The task is to find, among 8 crystals of four elements, a crystal whose elastic constant C13 is 57.5 GPa within 4.0 GPa. Each candidate is calculated in turn with SOGGA, using VASP.

For each candidate the formation energy has been calculated before, and the values are listed in the table.

| candidate | structure | formation energy (eV/atom) |
|---|---|---|
| YSc2InN4 | P4/mmm | -1.374 |
| Mg2GaAgSe4 | I-42m | -0.752 |
| Zr2SiGeO8 | I-4m2 | -2.909 |
| Al4SeC2S | I-4 | -0.409 |
| MgZn2SeS2 | I-4m2 | -0.896 |
| Hf2SiGeO8 | I-4m2 | -2.967 |
| Mg2AlCuSe4 | I-42m | -0.823 |
| Zn2BeSeS2 | I-4m2 | -0.763 |

Earlier results for crystals of four elements show that those with a higher formation energy mostly have a lower elastic constant C13. We use this to guide the choice.

1. Starting with Zr2SiGeO8, the calculation gives 147.1 GPa.
2. Too high, so a higher formation energy is wanted. We take Mg2GaAgSe4 (-0.752 eV/atom), which yields 47.6 GPa.
3. From a linear estimate, a formation energy of about -0.967 eV/atom should hit the target. Of the remaining crystals, MgZn2SeS2 is closest at -0.896 eV/atom, and its result is 57.9 GPa.

That matches the target of 57.5 GPa, so this crystal is the one sought.